## Search over strain along [100] under uniaxial stress for a set density in GeSnO4 (Pmn2_1)

The aim is to find the strain along [100] under uniaxial stress at which the density of GeSnO4 (Pmn2_1) reaches 6.424 g/cm³, to within 0.004 g/cm³. Calculations with MACE-MPA-0+D3(BJ) in MACE are used for this. The choice of setting is confined to 0, +1.5, +3 and +4.5 %.

A first run at +4.5 % yields 6.364 g/cm³. With the result too low and given that stretching a crystal usually lowers its density, the search moves to +3 %: 6.393 g/cm³.

A linear estimate from the last two runs puts the target near +1.4 %. The closest setting available, +1.5 %, gives 6.423 g/cm³. That is close enough to 6.424 g/cm³, and the search finishes here.

All runs described above are listed below in the order in which they were carried out.

```
strain (%)	density (g/cm³)
4.5	6.364
3	6.393
1.5	6.423
```